Calculations with PBEsol in VASP are run on 10 magnesium interstitials in crystals that contain oxygen, one after the other, until one has a defect formation energy of 4.57 eV within 0.20 eV. The following table gives the maximum shift of a host atom of every candidate. The values come from earlier calculations.

\begin{tabular}{lrrr}
\hline
candidate & crystal structure & defect & max. shift of a host atom (Å) \\
\hline
MgZnGe2O6 & R3 & Mg interstitial, cell of 41 atoms & 0.47 \\
Mg2SiO4 & Pbam & Mg interstitial, cell of 29 atoms & 0.83 \\
MgZnO2 & Pmc2\_1 & Mg interstitial, cell of 33 atoms & 1.13 \\
MgSe2O5 & Pbcn & Mg interstitial, cell of 33 atoms & 1.24 \\
MgZn3O4 & P3m1 & Mg interstitial, cell of 33 atoms & 0.55 \\
Mg3Pb2As2O2 & I4/mmm & Mg interstitial, cell of 37 atoms & 1.22 \\
MgTi2GeO6 & R3 & Mg interstitial, cell of 41 atoms & 0.51 \\
MgO & wurtzite & Mg interstitial, cell of 37 atoms & 0.41 \\
MgGaInO4 & R3m & Mg interstitial, cell of 29 atoms & 0.92 \\
MgZn2CdO4 & P3m1 & Mg interstitial, cell of 33 atoms & 1.28 \\
\hline
\end{tabular}

Earlier results for magnesium interstitials in crystals that contain oxygen show that those with a larger maximum shift of a host atom mostly have a lower defect formation energy. This guides the choice.

1. A first calculation on the Mg interstitial in MgZnGe2O6 gives 1.94 eV.
2. This is too low. A crystal with a smaller maximum shift of a host atom is next: the Mg interstitial in MgO, with 0.41 Å. It gives 4.62 eV.

That is within the tolerance, so this crystal is the one sought. The search took two runs.